I wanted the biaxial strain in the (0001) plane at which ZnO (wurtzite) has a lattice thermal conductivity at 300 K of 46.38 W/(m K), to within 0.20 W/(m K). To find it, I ran PET-OMat-S+D3(BJ) in UPET 0.3.1. I have 0, +0.75, +1.5 and +2.25 % to choose from when setting up runs, and nothing in between.

Starting at 0 %, I get 47.09 W/(m K). The next run uses +1.5 % and gives 44.91 W/(m K). I chose it because the first run, made at the extreme setting, gave a result that was too high, so only settings on one side were left. Drawing a straight line through the last two results puts the target near +0.49 %. So next is +0.75 %, giving 46.47 W/(m K). That is within the tolerance, so the search ends here.